# Band gap of AlBiO3 (R3c) against biaxial strain in the (0001) plane, aiming for a target value

The question is at what biaxial strain in the (0001) plane the band gap of AlBiO3 (R3c) reaches 4.092 eV, to within 0.004 eV. It is answered by calculations with HSE06@PBE in GPAW 26.7.0. These runs used structures relaxed previously with r2SCAN. For reference, the available settings are -2.25, -1.5, -0.75 and 0 %, and no others.

The first run, at -0.75 %, gives 4.065 eV.

The value is below the target. With only one point the direction is unknown, so we try -2.25 %, which gives 4.004 eV.

A straight line through the last two runs reaches the target at about -0.09 %. The nearest setting available is 0 %, which gives 4.093 eV.

That is within the tolerance of the target, so the search stops here after three runs.